# Screening crystals that contain aluminium by formation energy

The question was which of 10 crystals that contain aluminium has a formation energy of -1.921 eV/atom, within 0.060 eV/atom. The formation energy had to be calculated with r2SCAN in the unnamed code for one candidate at a time.

The table below lists the volume per atom of each candidate, as known from earlier calculations.

```
candidate  structure  volume per atom (Å³)
Al2GaInP4       P3m1                  21.7
Mn2AlAgO4      I-42m                  12.9
AlGaInP3          P1                  22.1
AlGaO3            Cc                  13.8
Al3In          P-6m2                  18.6
Sc5AlN6         C2/m                  10.9
AlGa3P4         Amm2                  20.3
ZrHfAl4        F-43m                  17.3
LiAl2Rh      Heusler                  13.5
Ta2Al3Ir    P6_3/mmc                  15.2
```

For crystals that contain aluminium, earlier results indicate that the formation energy is mostly higher where the volume per atom is larger. The choice of candidates followed this.

For ZrHfAl4, the first candidate, the result was -0.560 eV/atom.

The result being too high, the next candidate was Sc5AlN6, which has a smaller volume per atom (10.9 Å³). It gave -2.007 eV/atom.

Since this falls short of the target, I turned to a crystal with a larger volume per atom, namely Mn2AlAgO4 (12.9 Å³), and obtained -1.961 eV/atom.

That result identifies the crystal I was looking for, and no further candidates were examined.